Search over biaxial strain in the (001) plane for a specified mean nearest-neighbour distance of ZrHfTi2O8 (I-4)

For ZrHfTi2O8 (I-4), the biaxial strain in the (001) plane is sought at which the mean nearest-neighbour distance equals 1.9065 Å to within 0.0007 Å. The mean nearest-neighbour distance is calculated with PBE using VASP. The accessible settings are limited to 0, +0.5, +1 and +1.5 %, and the answer is therefore confined to these values.

Starting at +1 %, the calculation yielded 1.9160 Å. It is known that stretching a crystal usually moves its atoms apart. As the present value is too high, the search moved to 0 %, which gave 1.9066 Å. The run at 0 % gives 1.9066 Å, which satisfies the target. This concludes the search, which required two runs.